The problem is to find the pressure at which the Fermi velocity of NbW2Mo (Pm) reaches 7.826 ×10⁵ m/s, within 0.010 ×10⁵ m/s. Calculations with r2SCAN in GPAW 26.7.0 are used to answer it. Calculations are available only at the following settings: 0, 2, 4 and 6 GPa.

We begin at 0 GPa, which yields 7.759 ×10⁵ m/s. The first run was placed at one end of the range of settings, and its result came out too low. Only settings on one side are left to try, so the search moves to 4 GPa, which gives 7.890 ×10⁵ m/s. A straight line through the last two runs reaches the target at about 2.0 GPa. The nearest available setting is 2 GPa, which gives 7.825 ×10⁵ m/s. The result therefore meets the target within the tolerance. In total, three runs were needed.